Which of 14 films with (10-10) faces has an ionisation energy of 5.28 eV, within 0.10 eV? The ionisation energy is calculated with PBE in VASP for one candidate at a time. The band gap of each candidate is known from earlier calculations and is listed below.

| candidate | crystal structure | film | band gap (eV) |
|---|---|---|---|
| SiO2(10-10) | R32 | 4.6 Å | 3.7 |
| LaCuO2(10-10) | R-3m | 6.7 Å | 0.2 |
| ZnS(10-10) | wurtzite | 10.0 Å | 2.2 |
| CdTe(10-10) | wurtzite | 16.2 Å | 1.1 |
| Si3Sn(10-10) | P-3m1 | 10.5 Å, H-capped | 0.3 |
| Zn3S2O(10-10) | – | 10 Å, O at the surface | 1.6 |
| AlInS3(10-10) | R-3 | 5.5 Å | 1.7 |
| GaP(10-10) | wurtzite | 10.1 Å | 1.5 |
| BaLiBi(10-10) | P-62m | 21.8 Å | 0.4 |
| Zn3TeS2(10-10) | – | 10 Å, Te at the surface | 0.8 |
| LiCl(10-10) | wurtzite | 6.8 Å | 5.8 |
| AlInCu2O4(10-10) | P-3m1 | 8.1 Å | 0.4 |
| Zn4SeS3(10-10) | – | 13 Å, Se at the surface | 1.7 |
| Rb2SnF6(10-10) | P-3m1 | 16.1 Å | 5.1 |

Among films with (10-10) faces, a larger band gap has mostly gone with a higher ionisation energy in earlier results, and this guides the search.

The first candidate is Zn4SeS3(10-10), and its ionisation energy comes out as 5.54 eV.

Since the result is too high, the next candidate has a smaller band gap. This is GaP(10-10), at 1.5 eV, and it gives 5.25 eV.

The crystal thus meets the target within the tolerance, and the search ended.